In this protocol the shear strain between [010] and [001] is varied until the mean nearest-neighbour distance of Pd3PtSi2Ge2 (Pm), calculated with optB88-vdW in VASP 6.6.1, matches 2.4632 Å within 0.0010 Å. The setup permits computations at 0, +2.25, +4.5 and +6.75 %, and no further settings are included in the series.

Starting at 0 %, we obtain 2.4702 Å.

With the first run placed at the outermost setting and its result above the target, every remaining candidate lies on one side. The next step is +2.25 %, and it gives 2.4661 Å.

Fitting a straight line to the last two results suggests a setting of about +3.8 %. The run at +4.5 %, which is closest to this estimate, gives 2.4613 Å.

The target of 2.4632 Å is bracketed by the results for +2.25 % and +4.5 %, two neighbouring settings, but both remain outside the tolerance. Of the two, +4.5 % comes closest with 2.4613 Å. Linear interpolation suggests that the target would be met at about +3.6 %.